# A crystal with the wanted substitution energy among cadmium-doped crystals

The task is to find, among 14 cadmium-doped crystals, one with a substitution energy of 4.7 eV within 0.2 eV. The substitution energy is calculated with PBEsol in VASP 6.6.1, candidate by candidate. Earlier calculations have already provided the distance to the site's neighbours of every candidate:

\begin{tabular}{lrrr}
\hline
candidate & crystal structure & defect & mean distance to neighbours (Å) \\
\hline
Al2In2Sb3As & Pmm2 & Cd-doped, cell of 32 atoms & 2.7099 \\
GaBi & zinc blende & Cd-doped, cell of 32 atoms & 2.8245 \\
Ga4SiPb & R3m & Cd-doped, cell of 24 atoms & 2.9492 \\
CuAg & R-3m & Cd-doped, cell of 32 atoms & 2.8107 \\
Ca2Mg3In & R-3m & Cd-doped, cell of 24 atoms & 3.0085 \\
AlCoAg & P3m1 & Cd-doped, cell of 27 atoms & 2.8511 \\
Hf2ZnCuSi4 & P-4m2 & Cd-doped, cell of 32 atoms & 2.6205 \\
MgPd5P & P4/mmm & Cd-doped, cell of 28 atoms & 2.8122 \\
InAlSb2 & R3m & Cd-doped, cell of 28 atoms & 2.7861 \\
Ba2AlSbO6 & Fm-3m & Cd-doped, cell of 40 atoms & 2.1388 \\
Al4CuPt & P4/mmm & Cd-doped, cell of 24 atoms & 2.7033 \\
Mg2WB6 & P6/mmm & Cd-doped, cell of 36 atoms & 2.5654 \\
Al2Ga3N5 & Cm & Cd-doped, cell of 30 atoms & 2.1718 \\
GaInN2 & I-42d & Cd-doped, cell of 32 atoms & 2.1921 \\
\hline
\end{tabular}

Among cadmium-doped crystals, a larger distance to the site's neighbours has mostly gone with a lower substitution energy in earlier results, and the choice follows this. We start with Cd-doped CuAg. Its substitution energy comes out as -0.4 eV. This is too low, so next is a crystal with a smaller distance to the site's neighbours: Cd-doped Ba2AlSbO6, with 2.1388 Å. It gives 6.8 eV. The result is above the target, so the next candidate has a larger distance to the site's neighbours. Cd-doped Mg2WB6, at 2.5654 Å, gives 2.2 eV. Below target. The next candidate, Cd-doped GaInN2, has a smaller distance to the site's neighbours of 2.1921 Å and gives 3.5 eV. The value falls short, so we choose a smaller distance to the site's neighbours. Cd-doped Al2Ga3N5, with 2.1718 Å, gives 5.7 eV. With all five runs done, the search has not reached its target of 4.7 eV. The distance to the site's neighbours sought should fall between 2.1718 Å and 2.1921 Å, as the results and the search rule indicate, but the untried candidates all lie outside that range. The closest value, 5.7 eV, belongs to Cd-doped Al2Ga3N5.